Aim of these runs: find the biaxial strain in the (001) plane at which the in-plane stress of TaNbRu2 (P4/mmm) comes to -2.6 GPa within 0.5 GPa. Method: PBEsol, program: GPAW 26.7.0. I can only run the calculations at -1.6, -0.8, +0.8 and +1.6 %.

The first setting I try is +0.8 %. Result: 2.4 GPa. The value so far is too high. Since more stretching needs more tensile stress, I moved to -1.6 %, which gives -4.8 GPa. Drawing a straight line through the last two results, I expect the target near -0.87 %. I run the closest setting, -0.8 %, and get -2.7 GPa. Close enough to -2.6 GPa. I stop the search after three runs.